**Finding a crystal with a given linear thermal expansion coefficient at 300 K among crystals of space group P4/mmm**

PBEsol calculations in VASP, done one candidate at a time, are used to find which of 12 crystals of space group P4/mmm has a linear thermal expansion coefficient at 300 K within 1 ×10⁻⁶/K of 21 ×10⁻⁶/K.

The following table collects the shear modulus of the candidates, as obtained in earlier calculations.

| candidate | shear modulus (GPa) |
|---|---|
| Ca2TeSe | 29 |
| La2SeS | 40 |
| HfTa3C4 | 219 |
| NbW3 | 130 |
| NiCu2Ag | 54 |
| ScHfN2 | 190 |
| TaCu2Ir | 58 |
| Al2Mo | 57 |
| Ca2TeS | 31 |
| NbMo3 | 112 |
| ZnNiCu2 | 73 |
| K2PdBr4 | 7 |

The choice is guided by earlier results for crystals of space group P4/mmm, in which a higher shear modulus mostly goes with a smaller linear thermal expansion coefficient at 300 K. First, La2SeS is calculated, with a result of 10 ×10⁻⁶/K. Since the result is below the target, the next candidate should have a lower shear modulus. We choose K2PdBr4 (7 GPa), which gives 47 ×10⁻⁶/K. The value is too high. Ca2TeS, whose shear modulus is higher at 31 GPa, comes next and gives 21 ×10⁻⁶/K. With this result inside the tolerance, the search stops here, after three runs.